The target is a minimum direct gap of 0.76 eV for W3MoO12 (P4). A deviation of up to 0.01 eV is acceptable. We change the biaxial strain in the (100) plane and calculate with PBEsol in Quantum ESPRESSO 7.5. Only the following settings can be chosen for a run: -3.6, -2.4, -1.2 and 0 %.

First we try 0 %. We obtain 0.73 eV. A result that is too low at the outermost setting leaves only one direction open. The subsequent run therefore used -2.4 %, for which the value was 0.80 eV.

Draw a straight line through the last two runs. It reaches the target at about -1.0 %. The nearest available setting is -1.2 %, which gives 0.76 eV. We have hit the target within the tolerance. The search is over.